At what biaxial strain in the (001) plane does the density of states near the Fermi level of NbO2 (I4_1/amd) reach 0.27 states/eV per atom, to within 0.01 states/eV per atom? We answer this with calculations using PBEsol in Quantum ESPRESSO 7.5. We can carry out runs at -3, -1.5, 0, +1.5 and +3 % and at no other settings.

The first run, at 0 %, gives 0.25 states/eV per atom.

The value is too low, but from one run we cannot tell the direction. So we try -3 %, which gives 0.20 states/eV per atom.

A straight line through the last two runs reaches the target at about +1.2 %. The nearest setting available is +1.5 %, which gives 0.28 states/eV per atom.

The search is finished, since this value is close enough to 0.27 states/eV per atom. It took three runs.